# Finding the pressure that gives MgSc2GeO6 (P2_1/c) a chosen lattice parameter c

The question is which pressure brings the lattice parameter c of MgSc2GeO6 (P2_1/c) to 8.8501 Å within 0.0100 Å. It is answered by runs with PBEsol in VASP 6.6.1. Results can be obtained at 0, 5, 10 and 15 GPa only.

The first run is at 10 GPa and gives 8.7582 Å. So far the value is too low. It is known that pressure usually shortens the lattice parameters. This points to 0 GPa as the next setting. The result is 8.9677 Å.

A straight line through the last two runs reaches the target near 5.6 GPa. The nearest available setting is 5 GPa, which gives 8.8538 Å. This lies within the tolerance. The search ends after three runs.